Task: which of 9 crystals of space group P3m1 has a refractive index of 2.1, within 0.1? We calculate the refractive index with PBEsol in ABINIT 10.8.3, one candidate at a time.

We already know the band gap of every candidate from earlier calculations:

| candidate | band gap (eV) |
|---|---|
| YAlN2 | 1.755 |
| LaLuO3 | 4.036 |
| MgZnSe2 | 1.574 |
| YScInN3 | 1.121 |
| YScGaN3 | 0.724 |
| YScN2 | 1.246 |
| ScAlGaN3 | 1.299 |
| GaBN2 | 3.323 |
| ScAlInN3 | 1.621 |

Earlier results for crystals of space group P3m1 show a pattern. Those with a larger band gap mostly have a lower refractive index. This guides our choice.

Candidate 1 is ScAlInN3. We get a refractive index of 2.9. The value is above the target. So the next crystal should have a larger band gap. LaLuO3 has 4.036 eV, and it gives 2.2. So this crystal is the one we wanted. We stop.